Target strain normal to the plane for Sr2HfTiO6 (I4/m) and the biaxial strain in the (001) plane that gets there

For Sr2HfTiO6 (I4/m), at which biaxial strain in the (001) plane does the strain normal to the plane come to −1.78 % within 0.20 %? This is settled by MACE-MPA-0 calculations in MACE 0.3.16. Worth bearing in mind that runs are limited to -3, -1.5, +1.5 and +3 %.

Starting at −3 %, the result is 2.20 %. Because a crystal that is stretched in a plane usually gets thinner across it, and the current value is too high, −1.5 % is the setting to try next. It gives 1.05 %. A straight line through the last two runs reaches the target at about +2.2 %. The nearest setting available is +1.5 %, which gives −0.95 %. The last two runs, joined by a straight line, point to roughly +2.7 %. Running at +3 %, the nearest available, gives −1.81 %. That is within the tolerance of the target, so the search stops here after four runs.